# Finding the strain along [0001] under uniaxial stress that gives La2Lu2Y2O9 (P3m1) a chosen transverse strain

For La2Lu2Y2O9 (P3m1), the task is to find the strain along [0001] under uniaxial stress at which the transverse strain equals −0.3 % to within 0.1 %. The runs below are r2SCAN calculations done in the unnamed plane-wave code. The runs can only be made at the following settings: -2.4, -1.2, +1.2 and +2.4 %.

We start at −2.4 %. This gives 0.6 %. To correct a value that is too high, we use the fact that a crystal that is stretched in one direction usually shrinks across it. This leads to −1.2 %, and the run gives 0.3 %.

Following a straight line through the last two points, the target should lie near +1.2 %. So the next run is at +1.2 %, the closest setting, and gives −0.3 %. Since this is close enough to −0.3 %, the search is complete.